The aim is to find which of 14 sheets that contain molybdenum has an ionisation energy of 4.803 eV, to within 0.040 eV. The ionisation energy is calculated for one candidate at a time with PBE+D3(BJ) in VASP 6.6.1. For reference, the table below lists the mean nearest-neighbour distance of every candidate from previous calculations.

```
candidate                  form  mean nearest-neighbour distance (Å)
MoSeS              single layer                                 2.45
WMo2Se2S4          single layer                                 2.43
Ta2Mo2O11              2 layers                                 1.81
W3MoS8             single layer                                 2.41
Mo3Se2S4           single layer                                 2.43
MoTeS              single layer                                 2.50
WMo3S8             single layer                                 2.40
V2WMoO10           single layer                                 1.73
MoTe2      parallel, Te over Te                                 2.72
WMoS4                  4 layers                                 2.40
WMoTe4                 3 layers                                 2.72
W2MoS6             single layer                                 2.41
WMoSe4             single layer                                 2.53
MoS2         parallel, S over S                                 2.40
```

Candidates are picked using a trend seen in earlier results for sheets that contain molybdenum, where a larger mean nearest-neighbour distance mostly goes with a lower ionisation energy. The first calculation, for Ta2Mo2O11, gives an ionisation energy of 8.649 eV. Since this lies above the target, the next candidate is MoTe2, with a larger mean nearest-neighbour distance of 2.72 Å. It gives 4.810 eV. That matches the target of 4.803 eV, and the search stops after two runs.